For GaP (wurtzite), the aim is to find the biaxial strain in the (0001) plane at which the density becomes 4.117 g/cm³, within 0.010 g/cm³. This was done with LDA, using GPAW. I should say that runs are possible at -1.5, -0.75, 0, +0.75 and +1.5 % and at nothing in between.

The first setting tried was 0 %, and it gave 4.169 g/cm³. The value so far is too high. Since stretching a crystal usually lowers its density, the next setting belongs on the side that corrects this, so I tried +0.75 %, which gives 4.120 g/cm³. That meets the target within the tolerance, so there was no need to go further. In all, the search used two runs.